## The ionisation energy of films with (110) faces and the search for a target value

Among 9 films with (110) faces, we look for one whose ionisation energy comes to 4.11 eV, with a tolerance of 0.04 eV. We compute the ionisation energy candidate by candidate, using PBEsol in GPAW.

The table below lists the mean nearest-neighbour distance for each candidate, taken from earlier calculations.

```
candidate     crystal structure    film  mean nearest-neighbour distance (Å)
Y2Si2O7(110)               C2/m  16.1 Å                                1.746
InAgSe2(110)              I-42d   8.6 Å                                2.553
InBi(110)           zinc blende  11.8 Å                                2.891
MgSe(110)           zinc blende   6.3 Å                                2.519
LaVN2F2(110)               Imma  10.7 Å                                1.873
AlN(110)            zinc blende   7.7 Å                                1.848
LiAgCl2(110)             P4/mmm   5.3 Å                                2.537
In3As2P(110)             C222_1  11.4 Å                                2.589
GaAgTe2(110)              I-42d   8.9 Å                                2.617
```

Earlier results for films with (110) faces show that those with a larger mean nearest-neighbour distance mostly have a lower ionisation energy. I use this to guide the choice.

The first candidate is LaVN2F2(110), and its ionisation energy is 5.47 eV. Because the result is too high, we move to a larger mean nearest-neighbour distance and choose InBi(110) (2.891 Å). Its result is 4.13 eV. The search stops here, after two runs, because this crystal meets the target closely enough.